We ask which of 9 films with (001) faces that contain chlorine has an electron affinity of 5.025 eV, within 0.100 eV. We compute the electron affinity for one candidate at a time with HSE06@PBE in GPAW. The crystal structures were relaxed beforehand with PBE.

The following table lists the band gap of every candidate from earlier calculations.

| candidate | crystal structure | film | band gap (eV) |
|---|---|---|---|
| CsClO4(001) | F-43m | 16.2 Å | 7.083 |
| Rb5H4Cl(001) | I4/mmm | 9.3 Å | 3.465 |
| KSeClO3(001) | – | 7 Å, Se at the surface | 2.347 |
| KClO4(001) | – | 7 Å, O at the surface | 7.417 |
| CsAgCl2(001) | Cmcm | 5.8 Å | 4.347 |
| AgCl(001) | rock salt | 8.4 Å | 2.600 |
| BiSeCl(001) | Pnma | 15.6 Å | 2.325 |
| Cd2P3Cl(001) | C2/c | 11.3 Å | 0.424 |
| KSClO3(001) | – | 7 Å, S at the surface | 3.578 |

Earlier results for films with (001) faces that contain chlorine show that a larger band gap mostly goes with a smaller electron affinity. This trend guides the choice of candidates.

1. BiSeCl(001) is calculated first. The result is 4.171 eV.
2. The value lies below the target, so we move to a smaller band gap. Cd2P3Cl(001) has 0.424 eV and gives 5.023 eV.

With 5.023 eV, Cd2P3Cl(001) lies within the tolerance. The search ends after two runs.